To find the strain along [1-100] under uniaxial stress at which the density of FeSbO3 (R3m) comes to 6.62 g/cm³ within 0.01 g/cm³, we ran LDA calculations in VASP. Only the settings 0, +1.5, +3 and +4.5 % were available for the runs.

At 0 %, the first calculation gave 6.69 g/cm³. Because stretching a crystal usually lowers its density and the last result was too high, the next setting followed directly: +3 %. Its run gave 6.62 g/cm³. It lay within the tolerance, and the search stopped there.